**Locating a target mean nearest-neighbour distance among crystals of space group I4/mmm that contain oxygen**

Which of 14 crystals of space group I4/mmm that contain oxygen has a mean nearest-neighbour distance of 2.12 Å, within 0.02 Å, is determined with PET-OMat-S in UPET 0.3.1, the mean nearest-neighbour distance being calculated for one candidate at a time. For every candidate, the mean atomic mass is already available, as listed below.

| candidate | mean atomic mass (u) |
|---|---|
| Sr4Ti3O10 | 38.47 |
| Li2La2Ti3O10 | 35.02 |
| Ca3Cu2Cl2O4 | 34.75 |
| RbAgO | 69.78 |
| Y2MgO4 | 38.02 |
| KAgO | 54.32 |
| Na2La2Ti3O10 | 36.91 |
| Sr2RhO4 | 48.88 |
| Sr2CuBr2O2 | 61.51 |
| Ba3Pb2O7 | 78.20 |
| Ba2PbO4 | 77.98 |
| NaAgO | 48.95 |
| Nd2SbO2 | 88.45 |
| CsAgO | 85.59 |

The choice is guided by earlier results for crystals of space group I4/mmm that contain oxygen, in which those with a higher mean atomic mass mostly have a larger mean nearest-neighbour distance. The first candidate is Na2La2Ti3O10, for which a mean nearest-neighbour distance of 2.02 Å is obtained. Too low a value is obtained, so the search moves to a higher mean atomic mass. For Sr2RhO4, with 48.88 u, the result is 2.13 Å. This crystal is therefore the one sought, and the search is ended.